**The minimum direct gap across crystals of space group P-4m2: finding a match to a target**

Among 9 crystals of space group P-4m2, we look for one with a minimum direct gap of 1.78 eV, within 0.10 eV. Each candidate is calculated in turn, using HSEsol in VASP. Structural relaxation was carried out earlier with PBEsol and not repeated for these calculations.

For each candidate the mean atomic mass is known in advance, as shown in the following table.

| candidate | mean atomic mass (u) |
|---|---|
| AlInAs2 | 72.9 |
| Mg2SeS | 39.9 |
| LaTaO4 | 64.0 |
| RbTiCuN2 | 45.0 |
| ScInN2 | 46.9 |
| Pb2SeS | 131.4 |
| ScGaN2 | 35.7 |
| ZnCdO2 | 52.4 |
| ScAlN2 | 25.0 |

Among crystals of space group P-4m2, a higher mean atomic mass has mostly gone together with a smaller minimum direct gap in earlier results, and we use this to choose. For the first candidate, ScAlN2, the calculation gives 4.18 eV. The value exceeds the target, so we turn to a crystal with a higher mean atomic mass. For AlInAs2, at 72.9 u, the result is 1.45 eV. The linear estimate from the last two results places the target near a mean atomic mass of 67.1 u. The closest remaining candidate is LaTaO4, at 64.0 u, which yields 3.93 eV. The search ends without a match. On the results so far and the rule guiding the search, the crystal sought should have a mean atomic mass between 64.0 u and 72.9 u, yet none of the untried candidates falls in that range. The closest result was that of AlInAs2, at 1.45 eV.